Calculations with PBEsol in Quantum ESPRESSO were used to determine the shear strain between [0001] and [11-20] for which AlIn2N3 (P-3m1) reaches a band gap of 1.139 eV, within 0.007 eV. Calculations are available only at 0, +1.5, +3 and +4.5 %, so the answer is limited to these settings.

We started at +3 %, which gives 1.125 eV. This is too low, and since one run does not show which way to go, we made a second run at +4.5 %, which gives 1.090 eV. That step went the wrong way, so we moved to +1.5 %, on the other side, which gives 1.159 eV. None of the available settings gives a result within the tolerance of the target. The target, 1.139 eV, sits between the results at the adjacent settings +1.5 % and +3 %. The closer one is +3 %, at 1.125 eV, and linear interpolation places the target at roughly +2.4 %.

A complete list of these runs, in the order in which they were made, is given in the table that follows.

| strain (%) | band gap (eV) |
|---|---|
| 3 | 1.125 |
| 4.5 | 1.090 |
| 1.5 | 1.159 |